At which share of S replaced by Se does the longitudinal speed of sound of NaInS2 (R-3m) reach 3.724 km/s, within 0.050 km/s? Calculations with PET-OMAD-S in UPET are used to find it. The choice of setting is restricted to 0, 25, 75 and 100 %.

The search begins at 0 %, which gives 4.636 km/s. Too high at the extreme setting, so the next run moves inward. At 75 % the result is 3.895 km/s.

From the last two runs, a linear estimate gives roughly 92 %. The closest setting that can be used is 100 %. It yields 3.718 km/s. This matches the target within tolerance. Three runs in total.